Calculations with PBEsol in VASP 6.6.1 were used to find the pressure at which AlCuO2 (R-3m) has a density of 5.45 g/cm³, within 0.02 g/cm³. The calculations are limited to 0, 4, 8, 12 and 16 GPa.

At 0 GPa, the first calculation gave 5.12 g/cm³. So far the result is too low. It is known that pressure raises the density. The search therefore moves to 4 GPa. There the value is 5.24 g/cm³.

A straight line through the last two runs reaches the target at about 11.0 GPa. The nearest available setting is 12 GPa, which gave 5.45 g/cm³. This meets the tolerance. In total, the search required three runs.

The table below lists all runs described above in the order in which they were performed.

| pressure (GPa) | density (g/cm³) |
|---|---|
| 0 | 5.12 |
| 4 | 5.24 |
| 12 | 5.45 |